Out of 16 point defects in crystals that contain titanium, we want one whose maximum gap near the Fermi level comes to 0.433 eV, with a tolerance of 0.100 eV. The maximum gap near the Fermi level is computed with PBEsol in VASP, one candidate after another. We start from the distance to the site's neighbours of each candidate, which earlier calculations provide. The table shows the values.

```
candidate   crystal structure                                                               defect  mean distance to neighbours (Å)
BaSrZrTiO6              F-43m                                           Bi-doped, cell of 40 atoms                            2.171
TiPtSn           half-Heusler                                           Sc-doped, cell of 24 atoms                            2.726
Ba2HfTiO6               Fm-3m                                           Bi-doped, cell of 40 atoms                            2.137
HfTiO4                  I-4m2  Ga-doped, −1.6% biaxial strain in the (001) plane, cell of 30 atoms                            1.978
BaSr2Ti3O9              P-3m1                                           Hf-doped, cell of 30 atoms                            2.044
TiO2                    Fd-3m                                            F-doped, cell of 24 atoms                            1.934
ZrTiO4                   C2/m                                            F-doped, cell of 36 atoms                            2.129
SrTiO3       cubic perovskite                                           Ga-doped, cell of 35 atoms                            1.968
MgZrTiO5                 Amm2                                                                 5% N                            2.107
PbTiO3                   Cmm2                    16.7% In, −0.5% biaxial strain in the (110) plane                            2.101
BaTiSe3                  P3m1                                                             5.56% As                            3.017
La2TiZnO6                 R-3                                           Hf-doped, cell of 30 atoms                            2.065
BaTi2PbO6                I4mm                                           Cu-doped, cell of 40 atoms                            2.424
Sr2TiO4                I4/mmm                                           Zr-doped, cell of 35 atoms                            2.056
TiMnO3                    R3c                                           Bi-doped, cell of 40 atoms                            2.302
TiSiO4                  F-43m                                                                25% F                            1.867
```

Earlier results for point defects in crystals that contain titanium show that those with a larger distance to the site's neighbours mostly have a smaller maximum gap near the Fermi level. We use this to guide the choice.

For Ga-doped HfTiO4, the first crystal we try, the result is 2.821 eV. Too high. We pick Sc-doped TiPtSn, whose distance to the site's neighbours is larger at 2.726 Å, and obtain 0.697 eV. The value is above the target, so we go to a larger distance to the site's neighbours. BaTiSe3 with 5.56% As, with 3.017 Å, gives 0.385 eV. That matches the target within the tolerance, and the search ends with this crystal.